### Finding the pressure that gives Hf2Nb3N5 (R-3m) its wanted mean nearest-neighbour distance

For Hf2Nb3N5 (R-3m), we search for the pressure that yields a mean nearest-neighbour distance of 2.189 Å within 0.002 Å, running PBEsol calculations in the unnamed plane-wave code. Only the settings 0, 5, 10 and 20 GPa enter the calculations, so the answer must come from among them.

We begin at 0 GPa and obtain 2.209 Å. The current result is too high, and pressure usually brings the atoms closer together. The next run therefore uses 5 GPa and yields 2.199 Å.

A straight line through the last two runs reaches the target at about 10.0 GPa. The nearest available setting is 10 GPa, and it gives 2.188 Å. This is within the tolerance of the target value, so the search ends.

The table below lists every run described above, in the order in which it was made.

```
pressure (GPa)  mean nearest-neighbour distance (Å)
0                                             2.209
5                                             2.199
10                                            2.188
```